**Determination of the biaxial strain in the (110) plane yielding a specified strain normal to the plane for GaN (zinc blende)**

A strain normal to the plane of −0.66 %, within 0.10 %, was sought for GaN (zinc blende) by varying the biaxial strain in the (110) plane. All runs were performed with PBE in CP2K 2026.2. The settings available for the runs are limited to -2.4, -1.2, +1.2 and +2.4 %.

At −2.4 %, the first calculation yielded 1.43 %.

The result up to this point was too high. This, together with the fact that a crystal that is stretched in a plane usually gets thinner across it, led to +1.2 % being calculated next, and −0.60 % was obtained. This lies within the tolerance, and the search was ended after two runs.